Among 13 crystals that contain silicon, one with a band gap of 1.718 eV is sought, within 0.100 eV. The candidates are calculated one by one with HSE06 in VASP 6.6.1. The input structures had been relaxed with PBE+D3(BJ).

For every candidate, the mean atomic mass is already available. The list follows.

```
candidate   structure  mean atomic mass (u)
SiSnSe2S2          Pm                    61
SiSe2          P2_1/c                    62
SiS2             Pa-3                    31
ZrSiSe         P4/nmm                    66
SiSn3S8         P-3m1                    53
SiSe2            Ibam                    62
SiTe2       CdI2 type                    94
Mg2SiSe6S          R3                    58
SiSe2            Pa-3                    62
HfSiTe         P4/nmm                   111
HfSiS          P4/nmm                    80
SiSn3Se6S2      P-3m1                    77
SiS2           P2_1/c                    31
```

The choice of candidate relies on earlier results for crystals that contain silicon. In those results, the band gap is mostly smaller where the mean atomic mass is higher.

The first candidate is SiSnSe2S2. Its band gap comes out as 0.811 eV.

The value is too low. The next crystal, SiSn3S8, has a lower mean atomic mass of 53 u. The result is 1.783 eV.

This matches the target of 1.718 eV within the tolerance. The search ends with this crystal.